Target: a density of 16.98 g/cm³ for Ta5NbPtIr (Pmm2), to within 0.03 g/cm³, by varying the biaxial strain in the (100) plane. Calculations were done with PET-MAD-S 1.6 in UPET. We can carry out calculations at -1, 0, +1 and +2 %, and at no other settings.

Starting at +1 %, we obtain 16.78 g/cm³. The current value is too low. As stretching a crystal usually lowers its density, 0 % is the sensible next step, and it gives 17.00 g/cm³. Close enough to 16.98 g/cm³, so the search is complete. By interpolation, the value 16.98 g/cm³ itself lies at about +0.09 %.